**Finding the biaxial strain in the (10-10) plane at which ScInS2 (P6_3/mmc) reaches a wanted density**

We look for the biaxial strain in the (10-10) plane at which ScInS2 (P6_3/mmc) has a density of 4.057 g/cm³ (to within 0.006 g/cm³), using HSE06 in the unnamed code. Runs can be performed at -1, -0.5, 0, +0.5 and +1 %, but not at any intermediate setting.

At 0 %, the first result is 4.113 g/cm³.

The value we have is too high, and stretching a crystal usually lowers its density. This places the next run at +1 %, which returns 4.055 g/cm³. This matches the target of 4.057 g/cm³ within the tolerance, so the search ends.